Which of 12 crystals of space group Cmm2 has a minimum optical phonon frequency of 123 cm⁻¹, within 3 cm⁻¹? To answer this, we run EAM calculations in LAMMPS 22 Jul 2025, one candidate at a time. The table below lists the known mean atomic mass of each candidate.

\begin{tabular}{lr}
\hline
candidate & mean atomic mass (u) \\
\hline
Ta2W3Mo & 168.23 \\
TaWMo2 & 139.17 \\
TaAgW2 & 164.12 \\
TaW2Mo3 & 139.41 \\
TaW2Mo & 161.15 \\
TiTaW2 & 149.12 \\
Ni3Pd5 & 88.52 \\
FeCo7 & 58.55 \\
Ta5W3 & 182.03 \\
W3Mo5 & 128.91 \\
Co7Cu & 59.51 \\
Pd5Pt3 & 139.67 \\
\hline
\end{tabular}

For crystals of space group Cmm2, earlier results link a higher mean atomic mass to a lower minimum optical phonon frequency in most cases, and this guides the choice.

The search opens with TaAgW2, which gives 48 cm⁻¹. Since the last value is too low, the next candidate is FeCo7, with a lower mean atomic mass of 58.55 u. We obtain 122 cm⁻¹. The search stops here, after two runs, because this crystal meets the target closely enough.